### Setting the density of SiGe3O8 (P2/m) by varying the share of Ge replaced by Sn

For SiGe3O8 (P2/m), we look for the share of Ge replaced by Sn that brings the density to 6.0 g/cm³, within 0.1 g/cm³. The runs are done with rigid-ion Morse in LAMMPS. Runs can only be done at 0, 33.3, 66.7 and 100 %. Nothing in between is available.

The first run, at 0 %, gives 5.7 g/cm³.

Run 1 was at an end of the available range. The value was too low. The search continues on the one remaining side. Setting 33.3 % gives 6.0 g/cm³.

That is close enough to the target of 6.0 g/cm³, so the search stops here after two runs.